Task: find which of 13 films with (110) faces had an electron affinity of 4.4 eV, within 0.1 eV. The electron affinity was calculated with r2SCAN+rVV10 in VASP, one candidate at a time. The crystal structures had been relaxed with r2SCAN before these calculations.

Known from previous calculations, the band gap of the candidates was as follows.

| candidate | crystal structure | film | band gap (eV) |
|---|---|---|---|
| Rb2ICl(110) | P4/mmm | 14.6 Å | 4.14 |
| PbTe(110) | rock salt | 11.4 Å | 0.49 |
| BP(110) | zinc blende | 14.4 Å | 0.60 |
| HgSe(110) | zinc blende | 8.7 Å | 0.81 |
| ZnS(110) | zinc blende | 7.6 Å | 2.98 |
| Mg2SeS(110) | P4/mmm | 10.6 Å | 3.06 |
| Ga3AsN2(110) | Cmc2_1 | 10.3 Å | 1.51 |
| ZrSiO4(110) | I4_1/amd | 9.4 Å | 4.71 |
| BeSnAs2(110) | I-42d | 4.0 Å | 1.02 |
| SiGe(110) | zinc blende | 5.9 Å, H-capped | 1.76 |
| BiVO4(110) | I4_1/amd | 5.2 Å | 3.62 |
| PbSe(110) | rock salt | 8.8 Å | 1.36 |
| GaInS3(110) | C2/m | 11.0 Å | 0.48 |

Earlier results for films with (110) faces showed that those with a larger band gap mostly had a smaller electron affinity. This guided the choice of candidates.

Run 1 was on SiGe(110). The electron affinity came to 3.1 eV. Below target, so the search went to GaInS3(110), whose band gap of 0.48 eV is smaller. Result: 5.3 eV. A linear estimate gave a band gap of about 1.00 eV for the target. Among the remaining crystals, BeSnAs2(110) (1.02 eV) came nearest. It gave 4.4 eV. Its result lay within the tolerance, so this was the crystal looked for. The search ended after three runs.